Using VASP 6.6.1 and PBEsol, we search for the thickness of a film with (10-10) faces at which ZnSe (wurtzite) reaches an electron affinity of 3.98 eV within 0.03 eV. Calculations are available only at the following settings: 3.5, 6.9, 10.4 and 13.8 Å.

At 3.5 Å, the first result is 3.44 eV. Since the opening run sat at an end of the available settings and fell short of the target, the search can move in one direction only. The next candidate is 10.4 Å, which yields 3.96 eV. That value lies close enough to the target of 3.98 eV, and the search stops after two runs.